The aim was to identify, among 14 films with (010) faces, a crystal whose ionisation energy is 7.54 eV to within 0.10 eV, with each candidate calculated in turn by HSE06@PBE in GPAW. The geometries were taken from earlier relaxations performed with r2SCAN. The following table collects the band gaps of the candidates, which are known from earlier calculations.

```
candidate          crystal structure    film  band gap (eV)
Al4CO4(010)                   Cmc2_1   8.6 Å           2.18
Au2O3(010)                      Fdd2   9.6 Å           1.24
Al2PN(010)                        Cm  15.6 Å           3.19
AlGa3As3P(010)                    Cm   9.9 Å           1.45
HfGeO4(010)                     Cmmm   6.6 Å           3.89
Ta2O5(010)                      Cmmm  13.1 Å           2.84
BeCd4Te3Se2(010)                  Cm   4.3 Å           2.86
InAgS2(010)                   Pna2_1   4.1 Å           3.02
Al3Ga3Sb2As4(010)                 Cm  18.8 Å           1.17
AlGaO3(010)                       Cc   8.4 Å           4.92
Ga2InAsP2(010)                    Cm   8.0 Å           1.90
Cd2TeSe(010)                  Pmn2_1   8.9 Å           2.00
MgZn2O3(010)                    Imm2  19.4 Å           3.31
Zn2BeTeS2(010)                  Imm2   5.9 Å           1.75
```

Among films with (010) faces, a larger band gap has mostly gone with a higher ionisation energy in earlier results, and the choice of candidates is guided by this.

The search starts with AlGaO3(010), which yields an ionisation energy of 8.46 eV.

With the result above the target, we turned to HfGeO4(010), whose band gap of 3.89 eV is smaller, and found 8.81 eV.

The result for HfGeO4(010) runs counter to the rule of thumb and lies further from the target, so the band gap does not settle the matter by itself. As the result is too high, BeCd4Te3Se2(010) was taken next because of its smaller band gap, 2.86 eV, and it gives 6.11 eV.

A linear estimate from the last two results places the target near a band gap of 3.41 eV. The closest remaining candidate is MgZn2O3(010), with 3.31 eV. It gives 7.59 eV.

With this result, the search has found the crystal it was looking for, after four runs.